This memo covers a search through 14 crystals that contain bismuth for a density of 5.462 g/cm³, with a tolerance of 0.300 g/cm³. I run r2SCAN calculations in VASP 6.6.1 on one candidate at a time. Known values of the mean atomic mass for all candidates:

<table>
<tr><th>candidate</th><th>structure</th><th>mean atomic mass (u)</th></tr>
<tr><td>YScBi2O6</td><td>P3m1</td><td>64.8</td></tr>
<tr><td>KBiS2</td><td>R-3m</td><td>78.0</td></tr>
<tr><td>In5Au6Bi</td><td>R32</td><td>163.7</td></tr>
<tr><td>Bi4AsIO4</td><td>C2/m</td><td>110.2</td></tr>
<tr><td>LaAl2BiO6</td><td>P4/mmm</td><td>49.8</td></tr>
<tr><td>In5Bi3</td><td>I4/mcm</td><td>150.1</td></tr>
<tr><td>InBi</td><td>NiAs type</td><td>161.9</td></tr>
<tr><td>Cs2AgBiF6</td><td>Fm-3m</td><td>69.7</td></tr>
<tr><td>AlInBiP</td><td>Pmm2</td><td>95.4</td></tr>
<tr><td>Ca4InBi</td><td>P4mm</td><td>80.7</td></tr>
<tr><td>BiSbN2O</td><td>Cc</td><td>75.0</td></tr>
<tr><td>TaRuBi</td><td>half-Heusler</td><td>163.7</td></tr>
<tr><td>SrPt2BiP</td><td>I4mm</td><td>143.5</td></tr>
<tr><td>NbSiBi</td><td>P4/nmm</td><td>110.0</td></tr>
</table>

For crystals that contain bismuth, earlier results link a higher mean atomic mass to a higher density in most cases. That guided which candidate I took.

First run: In5Bi3, giving 8.628 g/cm³. The value lies above the target, which points to a lower mean atomic mass. The next candidate is AlInBiP, with 95.4 u, and it yields 5.548 g/cm³. This crystal meets the criterion, so I stopped after two runs.